The question is which of 8 films with (110) faces has a surface energy of 0.44 J/m², within 0.05 J/m². Candidates were calculated one after another with PBEsol using GPAW.

The candidates are listed below together with their mean nearest-neighbour distance, as determined in earlier calculations.

<table>
<tr><th>candidate</th><th>crystal structure</th><th>film</th><th>mean nearest-neighbour distance (Å)</th></tr>
<tr><td>InAu(110)</td><td>P4/mmm</td><td>7.8 Å</td><td>2.92</td></tr>
<tr><td>Li3Ag(110)</td><td>Fm-3m</td><td>9.1 Å</td><td>2.74</td></tr>
<tr><td>CdTe(110)</td><td>zinc blende</td><td>11.4 Å</td><td>2.77</td></tr>
<tr><td>ZrTiN2(110)</td><td>P4/mmm</td><td>4.4 Å</td><td>2.10</td></tr>
<tr><td>Si2Sn(110)</td><td>I4/mmm</td><td>9.4 Å</td><td>2.64</td></tr>
<tr><td>YVO4(110)</td><td>I4_1/amd</td><td>5.0 Å</td><td>1.79</td></tr>
<tr><td>Cs(110)</td><td>fcc</td><td>10.7 Å</td><td>5.28</td></tr>
<tr><td>NiCu2(110)</td><td>Immm</td><td>10.2 Å</td><td>2.46</td></tr>
</table>

Earlier results for films with (110) faces show that those with a larger mean nearest-neighbour distance mostly have a lower surface energy. This relation was used to guide the choice of candidates. First, ZrTiN2(110) was calculated, yielding a surface energy of 1.55 J/m². A crystal with a larger mean nearest-neighbour distance was needed after this high value, and InAu(110), at 2.92 Å, was calculated, giving 0.47 J/m². This crystal was therefore identified as the one sought, after two runs.